The biaxial strain in the (110) plane that gives Ba2HfTiO6 (P4/mmm) a chosen mean nearest-neighbour distance

The task is to find a biaxial strain in the (110) plane for Ba2HfTiO6 (P4/mmm). At that biaxial strain in the (110) plane, the mean nearest-neighbour distance should be 2.172 Å, within 0.003 Å. Calculations with PET-OMAD-S in UPET answer this. The settings at which a calculation may be performed are restricted to -3.6, -2.4, -1.2 and 0 %.

The first result is 2.137 Å. It comes from the run at −2.4 %.

So far the result was too low. It is known that stretching a crystal usually moves its atoms apart. That pointed to 0 % as the next setting. The run gave 2.172 Å. The value is close enough to the target. No further runs are needed.